This section follows a search for the thickness of a film with (001) faces at which the electron affinity of RbBr (rock salt) equals 1.097 eV within 0.005 eV, using SCAN in VASP. The atomic positions and cell shapes had already been relaxed with PBEsol before the present calculations. The calculations can only be run at the following settings: 6.8, 10.2, 13.6 and 17 Å.

The search begins at 17 Å, where the value is 1.201 eV. Since the first run, made at the end of the range, gave a value that was too high, every setting that could lower it lies on the same side. We take 13.6 Å next and find 1.180 eV.

The direction is right, but the target has not been reached. The next run, at 6.8 Å, yields 1.094 eV. The result therefore meets the target of 1.097 eV within the tolerance, and we end the search.